Among 9 crystals of space group P-4m2, which one has a volume per atom of 13.5 Å³, within 0.7 Å³? We calculate the volume per atom one candidate at a time with MACE-MPA-0 in MACE. Here is the mean atomic mass for each candidate, known before we start:

| candidate | mean atomic mass (u) |
|---|---|
| LiMg2In2Ir3 | 107.7 |
| TaSnC2 | 80.9 |
| Zr3SiO8 | 35.8 |
| In2BiSb | 140.1 |
| In4SbAsP2 | 89.7 |
| YTaO4 | 55.6 |
| FeCoNi3Pt3 | 109.5 |
| Zr2HfTiS8 | 55.4 |
| Cr3Fe3Ni2P2 | 50.3 |

Earlier results for crystals of space group P-4m2 show that a higher mean atomic mass mostly goes with a larger volume per atom, and we use that to pick the next candidate.

First up is Zr2HfTiS8, which gives 20.1 Å³. The result is too high, so a crystal with a lower mean atomic mass comes next: Zr3SiO8, with a mean atomic mass of 35.8 u. It gives 11.3 Å³. The linear estimate from the last two results is a mean atomic mass of about 40.7 u. Of those left, Cr3Fe3Ni2P2 is nearest, with 50.3 u, and it comes out at 13.5 Å³. That settles it: this crystal is the one we were looking for.